Runs in the unnamed plane-wave code with PBEsol are used to find the share of Zn replaced by Mg at which the lattice parameter a of ZnSiO3 (Ibam) comes to 9.347 Å, to within 0.008 Å. Runs are possible only at 0, 25, 50, 75 and 100 %.

The search begins at 25 %, which gives 9.398 Å. That is too high, and one run does not show which way to go. A second run at 50 % gives 9.448 Å. The step took the value further off. On the other side, at 0 %, the result is 9.353 Å. This is close enough, and the search ends.